## Setting the lattice parameter a of ZnCdSn2O4 (Imm2) through adjustment of the pressure

Using VASP with r2SCAN+D3(BJ), a series of runs is made to locate the pressure at which the lattice parameter a of ZnCdSn2O4 (Imm2) matches 5.426 Å to within 0.006 Å. It should be borne in mind that the workflow permits runs at 0, 1.5, 3 and 6 GPa alone.

The search begins at 0 GPa, where the value is 5.439 Å. The value so far is too high. Since pressure usually shortens the lattice parameters, the next setting lies on the side this indicates, and 1.5 GPa gives 5.411 Å. The search ends without a match. Settings 0 GPa and 1.5 GPa are neighbours, and their results bracket the target of 5.426 Å, yet both fall outside the tolerance. Of the two, 0 GPa comes closest, with 5.439 Å, and linear interpolation puts the target at roughly 0.7 GPa.